Calculations at the PBEsol level in Quantum ESPRESSO 7.5 were used to locate the biaxial strain in the (0001) plane at which ZnGeN2 (R-3m) attains a Debye temperature of 629.99 K, to within 5.00 K. Runs can be carried out only at -2.4, -1.2, 0, +1.2 and +2.4 %, with no intermediate settings.

At +1.2 %, the initial run returns 561.22 K.

With the value below the target and only one point available, we added a run at 0 %, which yields 587.33 K.

The linear estimate based on the last two runs is about -2.0 %, and the closest setting that can be used, -2.4 %, gives 631.75 K.

This value is within the tolerance, so the search ends after three runs.